## Searching among crystals of space group Pmmm for a chosen formation energy

Calculations with PBE, run in the unnamed code, are used here to find which of 10 crystals of space group Pmmm has a formation energy of -0.4679 eV/atom, within a tolerance of 0.0400 eV/atom, testing one candidate at a time. To guide the choice, the table below gives the mean atomic mass of each candidate, which is known in advance.

| candidate | mean atomic mass (u) |
|---|---|
| TaZnB4 | 48.3 |
| ZnGaCuSb2 | 88.4 |
| HfTi2VS8 | 48.5 |
| Ni2PdPt | 104.7 |
| FeCoPd2 | 81.9 |
| Al6CoRh3Ru2 | 61.0 |
| Zr2HfNbSi4 | 70.8 |
| ZnInCuSb2 | 97.5 |
| ZnTlCuSb2 | 115.4 |
| TiTaSi2 | 71.2 |

In earlier results for crystals of space group Pmmm, the mean atomic mass and the formation energy have mostly risen together, so that a higher mean atomic mass meant a higher formation energy. The search follows this trend.

1. The first candidate is ZnTlCuSb2, whose formation energy comes out at 0.1560 eV/atom.
2. The result is above the target. Turning to a crystal with a lower mean atomic mass, we pick FeCoPd2 (81.9 u) and get 0.0027 eV/atom.
3. The last result lies above the target, which calls for a lower mean atomic mass. The candidate Al6CoRh3Ru2, at 61.0 u, yields -0.8770 eV/atom.
4. Joining the last two results with a straight line points to a mean atomic mass near 70.7 u. The closest remaining candidate is Zr2HfNbSi4, at 70.8 u, which yields -0.4778 eV/atom.

This result is within the tolerance, and so this crystal is the answer to the search.